We used CP2K with LDA to work out which pressure gave B2PN (C2/m) a lattice parameter c of 4.9972 Å, allowing 0.0004 Å either way. Only the settings 0, 0.5, 1 and 1.5 GPa are admissible for the calculations.

Our first try was at 0 GPa, which came out at 5.0031 Å.

At this point the value was too high. We knew that pressure usually shortens the lattice parameters, so we moved to 0.5 GPa, which gave 5.0001 Å.

We drew a straight line through the last two points, which hit the target near 0.98 GPa. We ran at 1 GPa, the closest setting we had, and got 4.9970 Å.

That fell inside the tolerance, and we were done after three runs.

The table below lists every run described above, in the order they were made.

| pressure (GPa) | c (Å) |
|---|---|
| 0 | 5.0031 |
| 0.5 | 5.0001 |
| 1 | 4.9970 |